Calculations with UPET at the PET-OMAD-S level were carried out candidate by candidate to find which of 11 crystals of space group R3m has an elastic constant C12 of 28.30 GPa within 4.00 GPa.

The mean nearest-neighbour distance of each candidate is known from earlier calculations and is listed in the following table.

```
candidate    mean nearest-neighbour distance (Å)
Mg5Te3Se2                                 2.6550
NbSiC2                                    1.9540
MgSe                                      2.5693
GaIn4Sb3As2                               2.6755
AlInSbN                                   2.1542
Al3GaSb2As2                               2.5170
Li4Au2GePb                                2.6430
YSc3InN5                                  2.2724
ZnCd3SeS3                                 2.4234
Ta4B3                                     2.2420
Ta2Nb2C3                                  2.1841
```

Among crystals of space group R3m, a larger mean nearest-neighbour distance has mostly gone with a lower elastic constant C12 in earlier results, and the choice of candidates is guided by this. For the first candidate, NbSiC2, the calculation gives 103.30 GPa. With the result above the target, we turned to ZnCd3SeS3, whose mean nearest-neighbour distance of 2.4234 Å is larger, and found 46.40 GPa. On a linear estimate from the two most recent results, the target corresponds to a mean nearest-neighbour distance near 2.5727 Å. The closest remaining candidate is MgSe, at 2.5693 Å. Its result is 42.74 GPa. Being too high, this led us to a candidate with a larger mean nearest-neighbour distance, namely Mg5Te3Se2 (2.6550 Å), for which the calculation gives 31.65 GPa. As this value agrees with 28.30 GPa within the tolerance, this is the crystal sought, and the search ends here.